Of 11 crystals that contain nitrogen, which reaches a volume per atom of 12.172 Å³, within 0.200 Å³? Calculations with PET-MAD-S 1.6+D3(BJ) in UPET answer this, one candidate at a time.

For all candidates the mean atomic mass is known and listed below.

| candidate | mean atomic mass (u) |
|---|---|
| AsNF2 (Cmc2_1) | 31.7 |
| Ge3N4 (P31c) | 39.1 |
| Y6AlGaN8 (C2/m) | 46.4 |
| Ga3In3Sb2N4 (Cm) | 71.1 |
| LuBe2N2Cl (P-6m2) | 42.7 |
| AlIn2BN4 (I-4) | 40.4 |
| SiPbN2 (R3m) | 65.8 |
| Ba2Zr2N3F3 (P-4m2) | 55.6 |
| Si3GeSn2N8 (Pm) | 36.2 |
| InAlN2 (P3m1) | 42.5 |
| Al3GaB2N6 (P1) | 21.4 |

Among crystals that contain nitrogen, those with a higher mean atomic mass have mostly had a larger volume per atom in earlier results, and the search uses this. The first candidate is SiPbN2, with a volume per atom of 15.021 Å³. The value lies above the target, so Y6AlGaN8 is chosen for its lower mean atomic mass, 46.4 u. It yields 13.018 Å³. Drawing a straight line through the two most recent results points to a mean atomic mass of roughly 38.2 u. Among the candidates left, Ge3N4 lies closest, at 39.1 u, and its calculation returned 12.266 Å³. This meets the target within the tolerance, so the search ends here with this crystal.